The task is to find, among 12 crystals of space group P3m1, one with a minimum direct gap of 3.634 eV, within 0.100 eV. Candidates are calculated one by one with HSE06 in VASP. All structures come from an earlier relaxation with PBEsol. The table lists the mean atomic mass of each candidate, which is already known:

\begin{tabular}{lr}
\hline
candidate & mean atomic mass (u) \\
\hline
Al2InP3 & 44 \\
MgZn2S3 & 42 \\
Si3GeC4 & 26 \\
Cd3SeS2 & 80 \\
Al2In4Sb3As3 & 92 \\
YScGaN3 & 41 \\
Mg5PbS6 & 43 \\
Ga5InSbAs5 & 80 \\
MgZnPI & 62 \\
Zn5CdS6 & 53 \\
AlB2As3 & 46 \\
CaZnCdO3 & 44 \\
\hline
\end{tabular}

The choice is guided by earlier results. For crystals of space group P3m1, a higher mean atomic mass mostly means a smaller minimum direct gap.

For the first candidate, Zn5CdS6, the minimum direct gap is 2.901 eV. The value falls short. A lower mean atomic mass should help, so MgZn2S3 (42 u) is next. It gives 3.601 eV. The result matches the target within the tolerance. The search ends with this crystal after two runs.